### Worked example: tuning the density of ZrHfO4 (Pc) through the strain along [010] under uniaxial stress

For ZrHfO4 (Pc), we look for the strain along [010] under uniaxial stress at which the density comes to 8.588 g/cm³, allowing a deviation of 0.007 g/cm³. Each run uses LDA in SIESTA. Calculations are available only at the following settings: -2, -1, 0, +1 and +2 %.

The first run, at 0 %, gives 8.509 g/cm³. Recall that stretching a crystal usually lowers its density. The value so far being too low, the next run takes -1 %, and the result is 8.546 g/cm³. A straight line through the last two runs reaches the target at about -2.1 %. The nearest available setting is -2 %, which gives 8.583 g/cm³. Since this result is within the tolerance of the target, no further run is needed.